Which share of Pt replaced by Au gives Pt (fcc) the Poisson's ratio we want?

Using SevenNet-l3i5 in SevenNet, I look for the share of Pt replaced by Au at which the Poisson's ratio of Pt (fcc) equals 0.419, within 0.004. I can only run the calculations at 0, 12.5, 50, 75 and 100 %, so the answer must be picked from these settings.

Starting at 12.5 %, I obtain 0.397.

Since the result is too low and one run shows no direction, I add a run at 0 %. It gives 0.394.

That step moved away from the target, so I switch to the other side, at 50 %. It gives 0.404.

Still not far enough, although the direction is right. The run at 100 % gives 0.465.

50 % and 100 % enclose the target, so 75 % comes next. It gives 0.420.

This meets the target of 0.419 within the tolerance, and the search stops.

Between the runs, an interpolation puts the exact value of 0.419 at about 73.4 %.